### Tuning the density of AlCo (R-3m) by varying the biaxial strain in the (0001) plane

This section finds the biaxial strain in the (0001) plane that gives AlCo (R-3m) a density of 5.45 g/cm³, within 0.01 g/cm³. All runs used PBE as implemented in VASP. Only -1, -0.5, 0, +0.5 and +1 % are available as settings for the runs.

The run at 0 % gives 5.50 g/cm³. It is known that stretching a crystal usually lowers its density. The result so far was too high, so the next setting was +1 %. This gave 5.41 g/cm³. A straight line through the last two runs points to about +0.56 %. The run at +0.5 %, the nearest setting, gives 5.45 g/cm³. The search stops here, since the result matches 5.45 g/cm³ within the tolerance.